Adjusting the strain along [1-100] under uniaxial stress to set the transverse strain of WMoSe2S2 (P-3m1)

In this section, the strain along [1-100] under uniaxial stress was sought at which the transverse strain of WMoSe2S2 (P-3m1) reached −0.08 % to within 0.02 %. The runs were made with r2SCAN+D3(BJ) in VASP. No settings other than -1, -0.5, +0.5 and +1 % could be used for the runs.

The value obtained in the first run, at +1 %, was −0.18 %.

Because a crystal that is stretched in one direction usually shrinks across it, and the value up to this point was too low, +0.5 % was taken as the next setting. It yielded −0.09 %. With this value inside the tolerance, the search was complete after two runs.